Biaxial strain in the (0001) plane required for a given minimum optical phonon frequency in CaLiGaAs2 (P3m1)

The search determines the biaxial strain in the (0001) plane at which the minimum optical phonon frequency of CaLiGaAs2 (P3m1) reaches 80.90 cm⁻¹ to within 0.50 cm⁻¹, using SevenNet-l3i5+D3(BJ) calculations in SevenNet 0.13.0. Values exist only at -3.6, -2.4, -1.2 and 0 %, with no intermediate settings.

At 0 % the result is 71.29 cm⁻¹. Since the result at the extreme setting was already too low, the search continues on the one remaining side with −2.4 %, which gives 77.89 cm⁻¹.

A straight line through the last two runs reaches the target at about −3.5 %, and the nearest available setting, −3.6 %, gives 81.21 cm⁻¹. This meets the target within the tolerance and concludes the search.